This search goes through 15 films that contain zirconium to find a density of states near the Fermi level of 0.38 states/eV per atom, within 0.03 states/eV per atom. One candidate is calculated at a time, using PBEsol in the unnamed code.

Earlier calculations give the mean nearest-neighbour distance for each candidate, as listed below.

<table>
<tr><th>candidate</th><th>crystal structure</th><th>film</th><th>mean nearest-neighbour distance (Å)</th></tr>
<tr><td>ZrTi5N6(100)</td><td>C2/m</td><td>19.2 Å</td><td>2.082</td></tr>
<tr><td>ZrHfN(100)</td><td>Pmn2_1</td><td>6.5 Å</td><td>2.120</td></tr>
<tr><td>Zr2CN(11-20)</td><td>R-3m</td><td>9.8 Å</td><td>2.216</td></tr>
<tr><td>ZrNi4As2(001)</td><td>P4_2/mnm</td><td>5.6 Å</td><td>2.358</td></tr>
<tr><td>Zr2TiB6(10-11)</td><td>–</td><td>13 Å, Ti at the surface</td><td>2.009</td></tr>
<tr><td>ZrHfSn(10-10)</td><td>P-62m</td><td>13.3 Å</td><td>2.886</td></tr>
<tr><td>ZrTi3B2C2(100)</td><td>–</td><td>9 Å, Zr at the surface</td><td>2.016</td></tr>
<tr><td>Na2ZrSn(100)</td><td>–</td><td>10 Å, Zr at the surface</td><td>3.120</td></tr>
<tr><td>Zr2Cu(110)</td><td>C2/m</td><td>6.0 Å</td><td>2.615</td></tr>
<tr><td>ZrC(110)</td><td>rock salt</td><td>6.6 Å</td><td>2.171</td></tr>
<tr><td>ZrB2(10-11)</td><td>P6/mmm</td><td>10.8 Å</td><td>2.015</td></tr>
<tr><td>ZrHfCo4Si4(010)</td><td>C2/m</td><td>5.5 Å</td><td>2.311</td></tr>
<tr><td>ZrTiN2(110)</td><td>P4/mmm</td><td>4.4 Å</td><td>2.110</td></tr>
<tr><td>ZrHfTa2NbC5(010)</td><td>Imm2</td><td>6.8 Å</td><td>2.187</td></tr>
<tr><td>Zr2HfN3(10-10)</td><td>P-3m1</td><td>5.6 Å</td><td>2.072</td></tr>
</table>

In films that contain zirconium, as earlier results show, the density of states near the Fermi level mostly rises with the mean nearest-neighbour distance: a larger mean nearest-neighbour distance goes with a higher density of states near the Fermi level. This guides the search.

First comes ZrHfTa2NbC5(010), with a density of states near the Fermi level of 0.22 states/eV per atom.

Since the value is too low, ZrNi4As2(001) is chosen next for its larger mean nearest-neighbour distance, 2.358 Å. It gives 0.87 states/eV per atom.

The last two results, on a straight line, point to a mean nearest-neighbour distance of about 2.229 Å. Among those left, Zr2CN(11-20) is closest with 2.216 Å. Its result is 0.40 states/eV per atom.

That settles it: this is the crystal that was looked for.